At what pressure does the lattice parameter c of GaInO3 (P6_3/mmc) come to 12.00 Å, within 0.01 Å? Calculations with PBEsol in VASP 6.6.1 answer this. Values exist only at 0, 3, 6 and 9 GPa, with no intermediate settings.

Run one, at 6 GPa, gives 11.93 Å.

The value so far is too low. Since pressure usually shortens the lattice parameters, the next run uses 3 GPa, which gives 12.00 Å. This meets the target within the tolerance and concludes the search.